Here the candidates are 11 crystals of two elements, and the target is a maximum atomic spin moment of 3.825 μB within 0.090 μB. We compute it with BLYP in SIESTA 5.4.2 for one crystal at a time. We did not relax the structures again, since they had already been relaxed with PBEsol.

Previous calculations have already given the density of states near the Fermi level of all candidates, summarised below.

\begin{tabular}{lr}
\hline
candidate & DOS within 0.2 eV of the Fermi level (states/eV per atom) \\
\hline
Fe5Co (Cmmm) & 0.7 \\
CrHg6 (Fm-3m) & 0.4 \\
FeO (rock salt) & 0.6 \\
Fe3Ge (Cu3Au type) & 0.7 \\
CoCu3 (Cmmm) & 0.7 \\
Al3Fe4 (I4/mmm) & 0.6 \\
Ni3Pt (Cu3Au type) & 1.6 \\
MnAl (CsCl type) & 1.0 \\
CoPd (C2/m) & 1.1 \\
CoNi (R-3m) & 1.1 \\
VPt3 (Cu3Au type) & 1.1 \\
\hline
\end{tabular}

Among crystals of two elements, a higher density of states near the Fermi level has so far mostly gone with a smaller maximum atomic spin moment. This guides the choice of the next candidate. The first calculation, for Ni3Pt, gives 0.659 μB. With the value too low, the next choice is CrHg6, which has a lower density of states near the Fermi level of 0.4 states/eV per atom and gives 3.806 μB. The search ends here, since this is the crystal we wanted.